I want to find, among 15 crystals of four elements, one with a maximum zone-centre phonon frequency without LO shift of 787.4 cm⁻¹, within 30.0 cm⁻¹. I compute the candidates one after another with MACE-MPA-0+D3(BJ) in MACE.

The table below lists the bulk modulus of each candidate, taken from earlier calculations.

| candidate | bulk modulus (GPa) |
|---|---|
| Al3Ga3SbAs5 (Cm) | 75 |
| Lu2TaNbO8 (P2) | 153 |
| Ga6SbAsP4 (Cm) | 79 |
| LaScNb2O8 (C2) | 142 |
| Mg2ZnCdO4 (P3m1) | 115 |
| Sr2YFeO6 (Fm-3m) | 125 |
| AlB3PN3 (Cm) | 93 |
| MnPbI2Cl2 (P2/m) | 18 |
| Y2Sc3GaN6 (Cm) | 168 |
| Sr2TaBiO6 (C2/m) | 128 |
| Zn4Si3GeAs8 (P-4) | 76 |
| Al3GaIn2N6 (P31m) | 173 |
| Cd3Hg2SeS4 (R3m) | 54 |
| YNbSi2O8 (I-4m2) | 195 |
| MgCd2Te2Se (Cm) | 42 |

For crystals of four elements, earlier results show the bulk modulus and the maximum zone-centre phonon frequency without LO shift mostly rising together: a higher bulk modulus, a higher maximum zone-centre phonon frequency without LO shift. I choose the candidates with this in mind. I begin with Mg2ZnCdO4 and obtain a maximum zone-centre phonon frequency without LO shift of 595.3 cm⁻¹. The last value is too low. I continue with Lu2TaNbO8, whose bulk modulus of 153 GPa is higher, and get 785.1 cm⁻¹. With this crystal the target is met, and I end the search after two runs.